At which biaxial strain in the (0001) plane does the mean nearest-neighbour distance of MoP (WC type) reach 2.441 Å, within 0.002 Å? You answer this with PBE calculations in Quantum ESPRESSO. Only the settings -2.4, -1.2, 0, +1.2 and +2.4 % are available for runs.

The first run, at +1.2 %, gives 2.469 Å.

The current value is too high. From physics we know that stretching a crystal usually moves its atoms apart, so −1.2 % is the sensible next choice. It yields 2.450 Å.

Drawing a straight line through the last two results puts the target near −2.3 %. The run at −2.4 %, the nearest setting, gives 2.442 Å.

This lies within the tolerance, so the search stops.